# Setting the mean nearest-neighbour distance of AlSb (zinc blende) by varying the strain along [110] under uniaxial stress

This part of the report searches for the strain along [110] under uniaxial stress that gives AlSb (zinc blende) a mean nearest-neighbour distance of 2.674 Å, within 0.001 Å, based on calculations with PET-MAD-S 1.6 in UPET. Only the settings -2.4, -1.6, -0.8 and 0 % were available for the runs.

Starting at 0 %, the calculation returns 2.678 Å.
It is known that stretching a crystal usually moves its atoms apart. As the current value was too high, this pointed towards -1.6 %, and that run returned 2.666 Å.
From a linear estimate based on the last two runs, the target should be reached at about -0.53 %. Running at the nearest available setting, -0.8 %, gives 2.672 Å.
Neither -0.8 % nor 0 % meets the tolerance, although the target of 2.674 Å lies between their results and the two settings are neighbours. The closest result is 2.672 Å, from -0.8 %. Drawing a straight line between both results gives about -0.53 % for the target.